Tuning the volume per atom of YSb (rock salt) by pressure

Goal: find the pressure at which YSb (rock salt) has a volume per atom of 28.94 Å³, within 0.10 Å³. We use PW91 calculations in SIESTA. The data set covers 0, 1.5, 3 and 4.5 GPa and no other settings.

The first run, at 0 GPa, gives 29.82 Å³. The value so far is too high. Since pressure lowers the volume per atom, the next run uses 1.5 GPa. It gives 29.16 Å³. Still short of the target. We continue in the same direction to 4.5 GPa, which gives 28.01 Å³. The results at 1.5 GPa and 4.5 GPa bracket the target. We run at 3 GPa, which lies between them, and get 28.54 Å³. No setting meets the target. 1.5 GPa and 3 GPa are neighbours, and the target of 28.94 Å³ lies between their results. Neither result is within the tolerance. The closest is 1.5 GPa, with 29.16 Å³. A straight line between the two results reaches 28.94 Å³ at about 2.0 GPa.